# Controlling the minimum direct gap of AlAs (zinc blende) through the thickness of a film with (110) faces

The aim was to find the thickness of a film with (110) faces at which the minimum direct gap of AlAs (zinc blende) reached 0.843 eV within 0.050 eV. This was determined from r2SCAN calculations in GPAW 26.7.0. The grid of settings comprised 6, 10, 14.1 and 18.1 Å only.

The first run, at 10 Å, gave 1.611 eV. As the first result lay above the target and its dependence on the setting was not yet known, the next run was made at 18.1 Å. This gave 1.860 eV. Since the previous step went the wrong way, a run at 6 Å, on the opposite side, was carried out. It yielded 0.848 eV. With this result inside the tolerance, the search ended.